## Searching crystals that contain gallium for a target volume per atom

The question is which of 8 crystals that contain gallium reaches a volume per atom of 10.49 Å³, within 0.50 Å³. I compute the candidates one by one with r2SCAN+D3(BJ)-ATM in the unnamed code. The table gives the known mean atomic mass of each candidate.

```
candidate   structure  mean atomic mass (u)
Ga6As5P          P3m1                 68.66
GaS         NiAs type                 50.89
GaTe         P6_3/mmc                 98.66
Ga3InAsN3        Amm2                 55.12
ZnGa2O4        spinel                 38.40
YV2GaO8           I-4                 32.38
AlGaI6O18          P3                 44.08
LiGa3      Cu3Au type                 54.03
```

My choice was guided by earlier results for crystals that contain gallium. In these, a higher mean atomic mass mostly comes with a larger volume per atom. LiGa3 comes first, and its volume per atom is 15.71 Å³. That is too high, so I take a crystal with a lower mean atomic mass next: ZnGa2O4, with 38.40 u. It gives 10.26 Å³. This is the crystal I was looking for.